Which of 9 crystals that contain oxygen has a refractive index at 589 nm with excitons of 2.13, within 0.02? We calculate the refractive index at 589 nm with excitons for one candidate at a time. Each run uses G0W0+BSE in VASP. The structures used here come from an earlier relaxation with HSE06. For all candidates, the mean atomic mass is known in advance. It is listed below.

| candidate | mean atomic mass (u) |
|---|---|
| GeO2 (P4_12_12) | 35 |
| La2ScAlO6 (C2/m) | 45 |
| Na3LiC2O6 (P-6m2) | 16 |
| Sr2HfTiO6 (P4/mmm) | 50 |
| NbAlO4 (C2/m) | 31 |
| Zr2TiSiO8 (Cmm2) | 32 |
| Li8GeSnO8 (Amm2) | 21 |
| Na2InH4ClO4 (P4/nmm) | 22 |
| BaZrAl2O6 (R32) | 38 |

Earlier data on crystals that contain oxygen help here. In these, the refractive index at 589 nm with excitons is mostly higher where the mean atomic mass is higher. This tells us which candidate to try. First comes Na2InH4ClO4. The calculated refractive index at 589 nm with excitons is 1.61. The result is below the target. The next candidate should have a higher mean atomic mass. We take La2ScAlO6, whose mean atomic mass is 45 u. It gives 2.19. We are above the target. Next is GeO2, with a lower mean atomic mass of 35 u. Its result is 1.60. We are below the target. Next is BaZrAl2O6, with a higher mean atomic mass of 38 u. Its result is 2.12. The result is close enough to the target. This crystal is the answer.